### Biaxial strain in the (0001) plane as a means to set the density of MgZn3O4 (P3m1)

At which biaxial strain in the (0001) plane does the density of MgZn3O4 (P3m1) reach 4.902 g/cm³, within 0.009 g/cm³? We answer this with PET-OMAD-S calculations in UPET 0.3.1. Calculations are available only at -2, -1, 0, +1 and +2 %.

At 0 %, the result is 4.987 g/cm³.

The result so far is too high. Given that stretching a crystal usually lowers its density, +1 % is run next and yields 4.942 g/cm³.

The linear estimate is about +1.9 %. Its nearest available setting, +2 %, returns 4.904 g/cm³.

The result lies within tolerance, so the search stops after three runs.

Runs are summarized below in the sequence in which they were carried out.

```
strain (%)  density (g/cm³)
0                     4.987
1                     4.942
2                     4.904
```